**Target density for GaBAsN (P-6m2): search over the pressure**

Calculations with r2SCAN+D3(BJ) in VASP are used to find at which pressure the density of GaBAsN (P-6m2) comes to 4.307 g/cm³, within 0.020 g/cm³. Calculations can be done at 0, 0.5, 1, 1.5 and 2 GPa only.

The first run, at 0 GPa, gives 4.015 g/cm³.

The current result is too low. It is known that pressure raises the density. This points to 1 GPa, which gives 4.209 g/cm³.

A linear estimate from the last two runs puts the target near 1.51 GPa. We run at 1.5 GPa, the closest setting, and get 4.293 g/cm³.

This is within the tolerance, so the search ends.